Selection of a crystal from crystals of four elements by its minimum direct gap

Sought: a crystal among 11 crystals of four elements whose minimum direct gap is 5.149 eV, within 0.200 eV. The minimum direct gap is obtained with DD-RSH-CAM in VASP 6.6.1, for one candidate at a time. Relaxation of the crystal structures had been carried out with PBEsol in advance. The mean atomic mass of each candidate is already known and is listed below.

| candidate | structure | mean atomic mass (u) |
|---|---|---|
| Ca2ScBiO6 | R-3 | 43.01 |
| ScAlIn2N4 | R3m | 44.70 |
| Sr3ZrTi2O9 | P-3m1 | 39.59 |
| NbAg3Te3Se | R3m | 109.79 |
| YScIn2N4 | R3m | 52.44 |
| NbAu3Te3Se | R3m | 143.20 |
| Li3NbTe3Se | R3m | 71.94 |
| Ba2ScBiO6 | R-3 | 62.46 |
| Ga2Cu2TeS3 | C2 | 61.29 |
| MgSc2HfO6 | R3 | 38.87 |
| Lu2MgHfO6 | R3 | 64.87 |

For crystals of four elements, earlier results indicate that the minimum direct gap mostly falls as the mean atomic mass rises. Candidates were therefore chosen on this basis.

1. Ga2Cu2TeS3 is calculated first. A minimum direct gap of 2.015 eV is obtained.
2. With the result too low, MgSc2HfO6 is taken next, as its mean atomic mass of 38.87 u is lower. It gives 8.113 eV.
3. A straight line through the last two results puts the target at a mean atomic mass of about 49.77 u. Of the remaining candidates, YScIn2N4 comes closest with 52.44 u, and it gives 2.485 eV.
4. The straight line through the two latest results indicates a mean atomic mass of about 46.02 u. Among those left, ScAlIn2N4, at 44.70 u, is nearest. It yields 2.892 eV.
5. Since the value is too low, a candidate with a lower mean atomic mass is chosen. Sr3ZrTi2O9 (39.59 u) gives 5.022 eV.

A value of 5.022 eV is obtained for Sr3ZrTi2O9, which meets the target after five runs.